The aim is to find the pressure that brings the mean nearest-neighbour distance of GeO2 (rutile) to 1.8726 Å, within 0.0007 Å. We answer this with LDA in GPAW 26.7.0. The available settings are limited to 0, 2.5, 5, 7.5 and 10 GPa.

Our starting point is 0 GPa, with a result of 1.8764 Å. So far the result is too high. From physics, pressure usually brings the atoms closer together. This points to 2.5 GPa, and the run gives 1.8728 Å. The search therefore ends after two runs, since the result falls within the tolerance.